To find the biaxial strain in the (0001) plane at which BaPb3 (R-3m) has a volume per atom of 32.450 Å³, within 0.070 Å³, a series of PBEsol calculations was run in Quantum ESPRESSO. Runs can be performed at -1.6, -0.8, 0, +0.8 and +1.6 %, and at no settings in between.

A first calculation at +0.8 % returns 32.808 Å³. At this point the result is too high. It is known that stretching a crystal usually gives it more volume. This points the search toward 0 %, where the value is 32.454 Å³. Since this falls within the tolerance, the search is finished.